I want the strain along [100] under uniaxial stress at which the volume per atom of TiWO5 (Pmc2_1) reaches 15.977 Å³, within 0.010 Å³. I calculate it with PET-OMAD-S in UPET. I can only run the calculation at -0.75, 0, +0.75 and +1.5 %.

I start at 0 %. It gives 15.856 Å³. The value so far is too low. Since stretching a crystal usually gives it more volume, I moved to +1.5 %, which gave 15.978 Å³. This result is within the tolerance, so no further runs are needed. If interpolated between runs, 15.977 Å³ falls at about +1.488 %.